## Dependence of the c-axis product of resistivity and mean free path of Ta (bcc) on biaxial strain in the (001) plane

For Ta (bcc), the biaxial strain in the (001) plane is varied until the c-axis product of resistivity and mean free path is within 0.02 ×10⁻¹⁶ Ω m² of 4.14 ×10⁻¹⁶ Ω m². All runs use r2SCAN in the unnamed code. No runs are provided outside the set -1.5, -0.75, +0.75 and +1.5 %.

Run 1: −1.5 %, result 4.49 ×10⁻¹⁶ Ω m². Result of the first run, at an extreme setting: too high. Settings on one side are therefore excluded, and +0.75 % is run next. It gives 4.23 ×10⁻¹⁶ Ω m². The last two runs, joined by a straight line, give an estimate of +1.53 %. At +1.5 %, the nearest setting available, the result is 4.15 ×10⁻¹⁶ Ω m². That lies within the tolerance, so no further runs are made.